### Picking one of the crystals of space group P4/mmm by its transverse speed of sound

The search covers 8 crystals of space group P4/mmm, looking for a transverse speed of sound of 3.459 km/s within 0.070 km/s. I calculated the transverse speed of sound for one candidate at a time, with r2SCAN in the unnamed code.

Previous calculations provide the volume per atom of all candidates, as follows:

```
candidate	volume per atom (Å³)
Gd4BiSbO4	20.56
HfV3N4	9.56
Cd2SO	16.77
AlCo2W	12.00
Al3Ag	16.25
TiAl2Ag	16.13
ZnCo2Si	10.81
Ti2TaNbC4	10.70
```

Among crystals of space group P4/mmm, a larger volume per atom has mostly gone with a lower transverse speed of sound in earlier results. I used that to guide the choice.

1. The first candidate is HfV3N4, and its transverse speed of sound comes out at 4.320 km/s.
2. This is more than the target, which points toward a larger volume per atom. AlCo2W, with 12.00 Å³, gives 3.683 km/s.
3. That is too high, so the next candidate should have a larger volume per atom: TiAl2Ag, with a volume per atom of 16.13 Å³. It gives 3.491 km/s.

That is close enough to 3.459 km/s, so the search stops with this crystal.